**Pressure needed to reach a target volume per atom in NaMnPO4 (Pnma)**

The task is to find the pressure at which NaMnPO4 (Pnma) has a volume per atom of 10.686 Å³, to within 0.060 Å³. The calculations use r2SCAN in the unnamed plane-wave code. The runs were limited to 0, 3, 6, 9 and 12 GPa, and any answer has to be chosen from among these settings.

At 0 GPa, the starting point, the result is 11.816 Å³. Because pressure lowers the volume per atom, a result that is too high tells us which side to search on. The next run uses 6 GPa and gives 11.170 Å³. Going on in the same direction, the next calculation is at 9 GPa. It gives 10.907 Å³. A straight line through the last two runs reaches the target at about 11.5 GPa. The nearest available setting is 12 GPa, which gives 10.670 Å³. This meets the target within the tolerance, and the search stops after four runs.

The table below lists every run described above, in the order in which it was carried out.

| pressure (GPa) | volume per atom (Å³) |
|---|---|
| 0 | 11.816 |
| 6 | 11.170 |
| 9 | 10.907 |
| 12 | 10.670 |